To find the strain along [001] under uniaxial stress at which the density of W5Si3 (I4/mcm) comes to 14.723 g/cm³ within 0.010 g/cm³, we ran PBEsol calculations in GPAW 26.7.0. The possible settings were -1, 0, +1 and +2 %, and runs were restricted to these.

We started at 0 %, which gave 14.652 g/cm³. Because stretching a crystal usually lowers its density and the last result was too low, the next setting followed directly: -1 %. Its run gave 14.724 g/cm³. With that, the target was met and the search was closed.